Finding the pressure at which CaAl2 (cubic Laves) attains a chosen maximum zone-centre phonon frequency without LO shift

Using PBEsol in Quantum ESPRESSO, I searched for the pressure at which the calculated maximum zone-centre phonon frequency without LO shift of CaAl2 (cubic Laves) equals 371.41 cm⁻¹ to within 1.00 cm⁻¹. Calculations can be carried out only at the following settings: 0, 0.5, 1 and 2 GPa.

I started the search at 0 GPa, which gave 363.77 cm⁻¹.

My first run, at an end of the range of settings, fell short of the target. With every remaining setting on one side of it, I continued with 1 GPa and obtained 374.72 cm⁻¹.

From a linear estimate through the last two points, the target should lie at roughly 0.70 GPa. I chose 0.5 GPa as the nearest available setting, which gave 369.32 cm⁻¹.

Neither 0.5 GPa nor 1 GPa brought the result within the tolerance, although these adjacent settings bracket the target of 371.41 cm⁻¹. The best of the two is 0.5 GPa, at 369.32 cm⁻¹. By linear interpolation, the target would be met at approximately 0.69 GPa.